Matching a target lattice parameter a in Ni2Pt2Si3Ge (Pm) through the pressure

Using PBEsol in VASP, I searched for the pressure at which Ni2Pt2Si3Ge (Pm) has a lattice parameter a of 5.817 Å, within 0.005 Å. Keep in mind that calculations could only be done for 0, 2.5, 5, 7.5 and 10 GPa.

A first run at 0 GPa yields 5.873 Å.

So far the result is too high, and pressure usually shortens the lattice parameters. That points to 5 GPa, and running it gave 5.816 Å. With that, the target is met within tolerance and no further runs are needed.